Finding the pressure that gives Rb2S (antifluorite) a chosen lattice parameter a

My aim was to find the pressure for which the lattice parameter a of Rb2S (antifluorite) comes to 7.46 Å with an accuracy of 0.03 Å. I did this with PBE in Quantum ESPRESSO 7.5. I could only run the calculations at 0, 1.5, 3 and 6 GPa.

The first calculation was at 1.5 GPa, and the result was 7.60 Å. The value so far was too high. Since pressure usually shortens the lattice parameters, I moved to 6 GPa, which gave 7.24 Å. Using the last two runs for a linear estimate, I expected the target at roughly 3.2 GPa. At 3 GPa, the closest setting I had, the result was 7.46 Å. Since this lies within the tolerance, I took it as the final result and stopped.

The runs I made, listed in the same order as I did them, are shown in this table.

```
pressure (GPa)  a (Å)
1.5              7.60
6                7.24
3                7.46
```